Which of 9 films with (010) faces has a net spin moment per atom of 1.708 μB, within 0.060 μB? The net spin moment per atom is calculated with LDA in VASP 6.6.1, one candidate at a time.

For every candidate, the density of states near the Fermi level is already available from previous calculations and is listed below.

<table>
<tr><th>candidate</th><th>crystal structure</th><th>film</th><th>DOS within 0.2 eV of the Fermi level (states/eV per atom)</th></tr>
<tr><td>FeCoNi(010)</td><td>Imm2</td><td>3.5 Å</td><td>1.6</td></tr>
<tr><td>Li3AlCoNiO6(010)</td><td>–</td><td>8 Å, Ni at the surface</td><td>0.3</td></tr>
<tr><td>MnNiP(010)</td><td>Pnma</td><td>6.9 Å</td><td>0.9</td></tr>
<tr><td>Li2CuO2(010)</td><td>Immm</td><td>5.4 Å</td><td>0.2</td></tr>
<tr><td>Mn3SeS2(010)</td><td>Immm</td><td>7.3 Å</td><td>0.9</td></tr>
<tr><td>FeCo2Pt(010)</td><td>C2/m</td><td>3.9 Å</td><td>1.4</td></tr>
<tr><td>FeNiB2(010)</td><td>Amm2</td><td>7.0 Å</td><td>0.6</td></tr>
<tr><td>TiVO4(010)</td><td>Cmmm</td><td>6.4 Å</td><td>0.4</td></tr>
<tr><td>Li3AlFeCoO6(010)</td><td>–</td><td>8 Å, Fe at the surface</td><td>0.4</td></tr>
</table>

Guide for the choice: in earlier results for films with (010) faces, the net spin moment per atom was mostly larger where the density of states near the Fermi level was higher.

The calculation for FeNiB2(010), the first candidate, yields 0.105 μB.

Since that is too low, FeCoNi(010), with a higher density of states near the Fermi level of 1.6 states/eV per atom, is next. Result: 1.659 μB.

The crystal fits the target 1.708 μB. The search is finished.